Using PBEsol in Quantum ESPRESSO 7.5, we compute the surface energy of 10 films with (100) faces that contain oxygen one by one until a candidate reaches 0.585 J/m² within 0.040 J/m². Earlier calculations provide the mean nearest-neighbour distance of each candidate, listed in the following table.

| candidate | crystal structure | film | mean nearest-neighbour distance (Å) |
|---|---|---|---|
| ZrGeO4(100) | Cmmm | 13.1 Å | 1.909 |
| TiO2(100) | C2/m | 5.8 Å | 1.840 |
| LaInO3(100) | Pnma | 5.9 Å | 2.135 |
| IrO2(100) | rutile | 6.7 Å | 1.947 |
| HfMoO5(100) | Pmn2_1 | 7.7 Å | 1.857 |
| Mg2Ge3O8(100) | C2/m | 14.6 Å | 1.893 |
| TaNbO5(100) | Pmn2_1 | 3.8 Å | 1.845 |
| LaClO(100) | P4/nmm | 8.1 Å | 2.523 |
| TaWO4(100) | Cmmm | 3.5 Å | 1.953 |
| Nb2O5(100) | Pmmn | 9.5 Å | 1.858 |

The choice follows a trend from earlier results: among films with (100) faces that contain oxygen, a larger mean nearest-neighbour distance mostly comes with a higher surface energy.

For ZrGeO4(100), the first candidate, the calculation gives 0.883 J/m². This is too high, so we turn to a crystal with a smaller mean nearest-neighbour distance: TiO2(100), with a mean nearest-neighbour distance of 1.840 Å, gives 0.475 J/m². A linear estimate from the last two results places the target near a mean nearest-neighbour distance of 1.859 Å. The nearest remaining candidate, Nb2O5(100) with 1.858 Å, yields 0.781 J/m². The value exceeds the target. We therefore choose TaNbO5(100), whose mean nearest-neighbour distance is smaller at 1.845 Å, and obtain 0.608 J/m². The value matches the target of 0.585 J/m² within the tolerance, so this crystal ends the search after four runs.